## Finding a target transverse speed of sound among crystals that contain titanium

Using PBEsol in the unnamed plane-wave code, we calculate the transverse speed of sound of 13 crystals that contain titanium one at a time until one reaches 2.525 km/s, within 0.100 km/s. We already know the mean atomic mass of every candidate, as the table shows.

| candidate | structure | mean atomic mass (u) |
|---|---|---|
| TiVCN | P4mm | 31.2 |
| Ti4CN3 | P4/mmm | 30.7 |
| TiSiO4 | Cmmm | 23.3 |
| Ti3Cu2 | I4/mmm | 54.1 |
| TiTaMo2 | Cmm2 | 105.2 |
| Ti2Pb2O5 | P4/mmm | 65.6 |
| Ti3In3Ir2 | P-62m | 109.1 |
| Sr3Ti2RuO9 | P-3m1 | 40.2 |
| TiWC2 | Pmm2 | 63.9 |
| BaSrHfTiO6 | Pmmm | 54.7 |
| HfTi2MoSi4 | Pm | 60.3 |
| Ti3NbAl2N2 | P3m1 | 39.8 |
| TiNbSi3Ge | C2 | 49.6 |

The choice follows a trend seen in earlier results for crystals that contain titanium. Those with a higher mean atomic mass mostly have a lower transverse speed of sound.

The first candidate is BaSrHfTiO6. It gives 3.898 km/s.

The value is too high. Next comes TiWC2, whose mean atomic mass of 63.9 u is higher, and it gives 3.682 km/s.

Too high. A higher mean atomic mass should help, so we try TiTaMo2 (105.2 u) and get 2.588 km/s.

With this crystal the search is complete after three runs, since it is the one we are looking for.